We look for a crystal among 9 crystals of space group C2/m whose density is 4.66 g/cm³, to within 0.08 g/cm³. Each candidate is calculated in turn with PBEsol, using GPAW 26.7.0.

Known values of the mean atomic mass for the candidates are collected in this table.

\begin{tabular}{lr}
\hline
candidate & mean atomic mass (u) \\
\hline
Cs4NiPdBi4 & 153.3 \\
Al6CuRu2 & 47.5 \\
ZrSi3O8 & 25.3 \\
Si3GeO8 & 23.7 \\
CoCu & 61.2 \\
Ge8TeSe7 & 78.8 \\
Na6ZnGa2 & 38.1 \\
Si6GeSnO16 & 25.7 \\
Ti5C2N3 & 30.5 \\
\hline
\end{tabular}

In earlier results for crystals of space group C2/m, crystals with a higher mean atomic mass were mostly found to have a higher density. This is taken into account when selecting the next candidate. The first candidate is Cs4NiPdBi4, and its density comes out as 6.58 g/cm³. The result lies above the target. We therefore move to a lower mean atomic mass and calculate CoCu (61.2 u), which yields 9.29 g/cm³. Contrary to the rule of thumb, CoCu lies further from the target than before. So the mean atomic mass does not decide alone, and we go on. To bring the value down, we go to a lower mean atomic mass. The candidate Si3GeO8, at 23.7 u, gives 4.74 g/cm³. The search is complete after three runs, with this crystal as the result.